Crystals of space group Pmm2: selection by mean nearest-neighbour distance

This search covers 13 crystals of space group Pmm2. The target is a mean nearest-neighbour distance of 2.688 Å, within 0.030 Å, calculated with RPBE in SIESTA for one candidate at a time. Known values of the mean atomic mass for the candidates are as follows.

```json
[
  {"candidate": "AlIn3Sb4", "mean atomic mass (u)": 107},
  {"candidate": "Ta2Nb2TeC2S", "mean atomic mass (u)": 91},
  {"candidate": "GaInBiAs", "mean atomic mass (u)": 117},
  {"candidate": "NbMoN2", "mean atomic mass (u)": 54},
  {"candidate": "GaInSbAs", "mean atomic mass (u)": 95},
  {"candidate": "Ta3SbO10", "mean atomic mass (u)": 59},
  {"candidate": "KHf2BiO6", "mean atomic mass (u)": 70},
  {"candidate": "TiNbCu2", "mean atomic mass (u)": 67},
  {"candidate": "AlInSbN", "mean atomic mass (u)": 69},
  {"candidate": "AlInSbAs", "mean atomic mass (u)": 85},
  {"candidate": "AlInSbP", "mean atomic mass (u)": 74},
  {"candidate": "CrMoN2", "mean atomic mass (u)": 44},
  {"candidate": "AlIn3N4", "mean atomic mass (u)": 53}
]
```

Within crystals of space group Pmm2, earlier data show that crystals with a higher mean atomic mass mostly also have a larger mean nearest-neighbour distance. This is used to direct the search.

1. The first candidate is AlInSbN, whose mean nearest-neighbour distance comes out as 2.229 Å.
2. As the value is below the target, AlIn3Sb4 is tried next, having a higher mean atomic mass (107 u). It yields 2.818 Å.
3. The last two results, joined by a straight line, point to a mean atomic mass near 99 u. The closest remaining candidate, GaInSbAs (95 u), gives 2.674 Å.

The crystal therefore meets the requirement, and the search stops after three runs.